Tuning the density of ZnNi (P4/mmm) by strain along [100] under uniaxial stress

At which strain along [100] under uniaxial stress does the density of ZnNi (P4/mmm) reach 9.017 g/cm³, within 0.008 g/cm³? Calculations with PBEsol in VASP 6.6.1 answer this. Runs are available only at -3, -1.5, 0, +1.5 and +3 %.

The first run, at 0 %, gives 8.960 g/cm³. It is known that stretching a crystal usually lowers its density. The value so far being too low, −3 % was chosen next and gave 9.034 g/cm³. The target lies between the results at −3 % and 0 %, so the next run is at −1.5 %. It gives 8.994 g/cm³. The search ends without a match. The target of 9.017 g/cm³ lies between the results for −3 % and −1.5 %, which are adjacent settings. Neither is within the tolerance. The nearer one is −3 %, with 9.034 g/cm³, and linear interpolation puts the target at about −2.4 %.